Searching films with (010) faces that contain sulfur for a given electron affinity

We seek, among 9 films with (010) faces that contain sulfur, one with an electron affinity of 3.6 eV (tolerance 0.1 eV). Candidates are calculated one by one with LDA in GPAW.

Earlier calculations give the mean nearest-neighbour distance of each candidate, listed below.

| candidate | crystal structure | film | mean nearest-neighbour distance (Å) |
|---|---|---|---|
| Ge5Te4S(010) | Cm | 6.1 Å | 2.58 |
| BaSnS2(010) | P2_1/c | 11.9 Å | 2.66 |
| GeSnS2(010) | Cm | 5.8 Å | 2.42 |
| Zn3SeS2(010) | Cc | 11.4 Å | 2.28 |
| Ga2S3(010) | Cc | 6.3 Å | 2.26 |
| La2S3(010) | Pnma | 8.2 Å | 2.72 |
| Pt2TeSeS2(010) | Cm | 3.8 Å | 2.26 |
| MgZn2S3(010) | Cm | 11.5 Å | 2.28 |
| Bi3SbTe4S2(010) | Cm | 8.4 Å | 2.71 |

Earlier results suggest that, for films with (010) faces that contain sulfur, a larger mean nearest-neighbour distance usually comes with a smaller electron affinity, so we choose accordingly.

First, GeSnS2(010): 4.2 eV.

Above target, so the next candidate has a larger mean nearest-neighbour distance. This is Ge5Te4S(010), at 2.58 Å, giving 4.5 eV.

Against expectation, Ge5Te4S(010) moved away from the target. The mean nearest-neighbour distance is therefore not decisive on its own. The search continues. Since the value exceeds the target, we choose a larger mean nearest-neighbour distance: La2S3(010) (2.72 Å), which gives 3.6 eV.

This is the crystal we were looking for, so the search ends here.